### Finding the pressure that gives Mg2Sn (antifluorite) a wanted density

At which pressure does the density of Mg2Sn (antifluorite) reach 3.633 g/cm³, within 0.010 g/cm³? This is answered with revPBE calculations in SIESTA. Possible runs are restricted to the settings 0, 1, 2 and 3 GPa.

Starting at 0 GPa, the value comes out as 3.415 g/cm³.

Current value: too low. Because pressure raises the density, the search moves toward 1 GPa. Result: 3.489 g/cm³.

The linear estimate from the last two runs is about 2.9 GPa. The nearest setting that can be used is 3 GPa. It gives 3.638 g/cm³.

With this, the target 3.633 g/cm³ is met within the tolerance. The search is complete.